This search covers 12 crystals of space group P-1. The goal is a volume per atom of 17.09 Å³ within 0.30 Å³, and candidates are calculated one after another using PBE+U in VASP. For each candidate the mean atomic mass is known in advance. The values are as follows.

| candidate | mean atomic mass (u) |
|---|---|
| Cs2Fe3CoF10 | 42.64 |
| Tl2CoAuF6 | 77.87 |
| Cs2Fe2As2O9 | 44.76 |
| Li4MnFe3O8 | 23.64 |
| Mg7FeGe4O16 | 27.59 |
| Na2Co5Si4O14 | 27.08 |
| SrCrB2O6 | 25.72 |
| YFeNiO4 | 38.21 |
| CrFeF5 | 28.98 |
| Sr2Mn2Zn5F18 | 35.33 |
| V2MnAg6F18 | 42.44 |
| Li6CoB4O10 | 14.47 |

In earlier results for crystals of space group P-1, candidates with a higher mean atomic mass mostly showed a larger volume per atom. That trend guides the selection here.

1. The first candidate is Li6CoB4O10, and its volume per atom comes out at 9.67 Å³.
2. Since the value is too low, the next choice is Cs2Fe2As2O9, whose mean atomic mass of 44.76 u is higher. It yields 19.72 Å³.
3. According to a straight line through the two most recent results, the target corresponds to a mean atomic mass of about 36.83 u. The candidate closest to this value is YFeNiO4, with 38.21 u, and it produces 12.69 Å³.
4. A straight line through the last two results suggests a mean atomic mass near 42.31 u. V2MnAg6F18, at 42.44 u, is the nearest remaining candidate and yields 15.85 Å³.
5. The last two results, joined by a straight line, indicate a mean atomic mass of about 44.10 u. The next candidate is therefore Cs2Fe3CoF10, whose mean atomic mass of 42.64 u is closest, and the calculation gives 17.19 Å³.

This is close enough to the target, and the search among the candidates ends here after five runs.